The electron affinity of 12 films with (11-20) faces is calculated one candidate at a time, with PBEsol+D3(BJ) in VASP, until one reaches 4.472 eV within 0.050 eV. Structures were relaxed beforehand with PBE. The band gap of each candidate, known from earlier calculations, is listed below.

```
candidate         crystal structure   film  band gap (eV)
Ga2BiAs(11-20)                 P3m1  6.5 Å           0.25
MgZnSe2(11-20)                 P3m1  8.3 Å           2.29
Al2InP2N(11-20)                P3m1  5.6 Å           0.62
ZnCdO2(11-20)                  P3m1  3.4 Å           1.48
Ca2TeSe(11-20)                 R-3m  8.7 Å           1.81
Al2CS(11-20)                    R3m  6.9 Å           1.07
CdSnP2(11-20)                   R3m  8.5 Å           0.54
Cd2SeS(11-20)                  P3m1  8.6 Å           1.64
Hg5Te3Se2(11-20)                R3m  9.2 Å           0.63
CdZnS2(11-20)                   R3m  4.0 Å           2.36
Al2InN3(11-20)                 P3m1  9.8 Å           1.11
ZnCdTe2(11-20)                  R3m  4.5 Å           2.08
```

Within films with (11-20) faces, earlier results show band gap and electron affinity mostly moving in opposite directions, a larger band gap with a smaller electron affinity. This guides the search.

The first candidate is CdZnS2(11-20), with an electron affinity of 3.772 eV. The value falls short of the target, so the next candidate has a smaller band gap. ZnCdO2(11-20), at 1.48 eV, gives 4.452 eV. That is close enough to the target, and this crystal is the one looked for.